In this exercise, the mean nearest-neighbour distance of 11 crystals of space group P-6m2 is calculated one candidate at a time, using LDA in Quantum ESPRESSO 7.5, until one comes within 0.030 Å of 1.796 Å. Each candidate is listed below together with its mean atomic mass, which is known in advance.

| candidate | mean atomic mass (u) |
|---|---|
| ZrHfN2 | 74 |
| Nb5MoN6 | 54 |
| CsBa2PBr2 | 100 |
| Sc2AlGaO6 | 28 |
| ZnSiN2 | 30 |
| AlBPN | 21 |
| ZrTiN2 | 42 |
| NiPtRu2 | 114 |
| Al6NiCu | 36 |
| MnAu3B2C2 | 86 |
| TaReB4 | 68 |

Earlier results for crystals of space group P-6m2 show that those with a higher mean atomic mass mostly have a larger mean nearest-neighbour distance, and we use this to guide the choice.

We start with ZrHfN2. Its mean nearest-neighbour distance is calculated to be 2.243 Å. Since the value is too high, we try ZrTiN2, whose mean atomic mass is lower at 42 u. The result is 2.160 Å. The result is above the target, so we move to a crystal with a lower mean atomic mass. We choose AlBPN (21 u), which gives 1.814 Å. The target of 1.796 Å is met within the tolerance, so this is the crystal we wanted.